Matching a target maximum zone-centre phonon frequency without LO shift within a set of crystals that contain boron

The goal is a maximum zone-centre phonon frequency without LO shift of 771.66 cm⁻¹, within 30.00 cm⁻¹, among 11 crystals that contain boron. The candidates are calculated one by one with SevenNet-l3i5 in SevenNet.

The mean atomic mass is already known for every candidate and is listed below.

| candidate | structure | mean atomic mass (u) |
|---|---|---|
| Na2AlBSe4 | I-4 | 50 |
| Na3Ta2NbB2O12 | Amm2 | 37 |
| RbZn2BO3F2 | R32 | 35 |
| BN | wurtzite | 12 |
| GaB3Sb2P2 | R3m | 51 |
| ZnPd6BBi | P-6 | 103 |
| B4BiP3 | Amm2 | 43 |
| BaB3C5 | Amm2 | 26 |
| MnCr4FeB4 | P4/m | 36 |
| KB3C5 | Amm2 | 15 |
| FeNiMo4B4 | C2/m | 54 |

To pick candidates, we rely on what earlier results for crystals that contain boron show: those with a higher mean atomic mass mostly have a lower maximum zone-centre phonon frequency without LO shift.

1. For MnCr4FeB4, the first candidate, the calculation yields 635.97 cm⁻¹.
2. Below target. The next choice is BaB3C5, with a lower mean atomic mass of 26 u. Its result is 1286.02 cm⁻¹.
3. A straight line through the last two results puts the target at a mean atomic mass of about 34 u. Of the remaining candidates, RbZn2BO3F2 comes nearest with 35 u, and it gives 1227.82 cm⁻¹.

The search ends here without a match. Going by the results so far and the rule that guided the search, the crystal we are after should have a mean atomic mass between 35 u and 36 u, but none of the candidates we have not yet tried falls in that range. The closest result came from MnCr4FeB4, at 635.97 cm⁻¹.